### Finding the biaxial strain in the (0001) plane that gives ZnSiN2 (R3m) a target Poisson's ratio

We look for the biaxial strain in the (0001) plane at which ZnSiN2 (R3m) has a Poisson's ratio of 0.287, within 0.001, using PBE+D3(BJ) calculations in Quantum ESPRESSO. Calculations are available only at the following settings: -1.5, -0.75, 0, +0.75 and +1.5 %.

We start at 0 % and obtain 0.282.

The result falls short of the target. A second run at +0.75 %, needed to find the direction, yields 0.276.

A straight line through the last two runs reaches the target at about -0.63 %. The nearest available setting is -0.75 %, which gives 0.287.

This lies within the tolerance of the target, so the search ends after three runs.